### Finding a crystal with a set transverse speed of sound among crystals that contain nickel

The question is which of 11 crystals that contain nickel has a transverse speed of sound of 2.69 km/s, within 0.05 km/s. The transverse speed of sound is calculated with MACE-MPA-0 in MACE, one candidate at a time. The candidates and their known mean atomic masses are as follows.

| candidate | structure | mean atomic mass (u) |
|---|---|---|
| NiPd2RuSi4 | Pm | 60.62 |
| Ni6Sn2B | P-62m | 66.71 |
| MnCo3Ni3Pt | P-4m2 | 75.36 |
| FeNi4Pt3 | I4/mmm | 109.48 |
| Co3Ni4Sn4 | P3m1 | 80.58 |
| Co6Ni2SiGe3 | Pm | 59.75 |
| Ni3Au | Imm2 | 93.26 |
| Mn2FeCo3Ni6 | Pmm2 | 57.89 |
| CoNiCu | Cm | 60.39 |
| FeNiPt | Imm2 | 103.21 |
| In2Ni3Au2 | Cm | 114.24 |

For crystals that contain nickel, earlier results link the mean atomic mass to the transverse speed of sound. A higher mean atomic mass mostly means a lower transverse speed of sound. Candidates are chosen accordingly.

The first candidate is Co3Ni4Sn4. Its transverse speed of sound comes out as 1.96 km/s.

The result falls short. The search moves to a lower mean atomic mass. The candidate is Mn2FeCo3Ni6, at 57.89 u. The result is 3.38 km/s.

Linear estimate: mean atomic mass of about 68.92 u. Nearest remaining candidate: Ni6Sn2B, at 66.71 u. Result: 2.09 km/s.

The target should lie near a mean atomic mass of 62.61 u, by a straight line through the last two results. NiPd2RuSi4 has 60.62 u, the nearest value left. The calculation gives 3.12 km/s.

After four runs, the search is closed without a result. By the guiding rule and the values obtained, the wanted crystal should have a mean atomic mass between 60.62 u and 66.71 u. No remaining candidate has a mean atomic mass in that range. The nearest value came from NiPd2RuSi4, at 3.12 km/s.